**Screening crystals that contain gallium by shear modulus**

This section searches 16 crystals that contain gallium for a shear modulus of 64 GPa within 2 GPa. Each candidate is calculated in turn with SevenNet-l3i5 in SevenNet 0.13.0. For each candidate, the formation energy is already known from earlier calculations:

```
candidate             formation energy (eV/atom)
Ga2InBiO6 (P-3m1)                          −1.56
GdGaO3 (R3c)                               −2.62
Ga4InAs5 (I-4m2)                           −0.32
Al3GaPb2O8 (P1)                            −2.29
GaInCu2O5 (P6_3/mmc)                       −1.11
AlGa3Ag4O8 (R-3m)                          −1.41
Ga3In2N5 (C2)                              −0.25
GaBiO3 (C2/m)                              −1.39
YAlGa (Cmcm)                               −0.58
AlGaCu6 (Pmm2)                             −0.16
Na2AlGaO4 (C2/m)                           −2.17
GaInSe2 (P4/mmm)                           −0.38
AlGaIn2O6 (P-6m2)                          −1.99
Ga3SbAsP (P3m1)                            −0.26
MgAlGaO4 (Imma)                            −2.55
AlGaCu2O4 (P-3m1)                          −1.70
```

Earlier results for crystals that contain gallium show that those with a higher formation energy mostly have a lower shear modulus. This guides the choice of candidates.

We begin with Ga4InAs5, which gives 28 GPa.

To bring the result up, we take a crystal with a lower formation energy, namely AlGaCu2O4 at −1.70 eV/atom. Its result is 64 GPa.

The value lies within the tolerance, so this is the crystal in question and no further candidates need checking.